For Li2TaNbO6 (Amm2), the share of Li replaced by Na that gives a mean nearest-neighbour distance of 1.9267 Å within 0.0030 Å is determined with SevenNet-0+D3(BJ), using SevenNet. Only the settings 0, 25, 50, 75 and 100 % are available for runs.

The initial calculation is performed at 100 % and yields 1.9648 Å. The first run was made at one end of the available settings, and its value was too high. Only settings on one side remain, so 50 % was run next. It gave 1.9267 Å. This lies within the tolerance of the target, and the search is stopped here.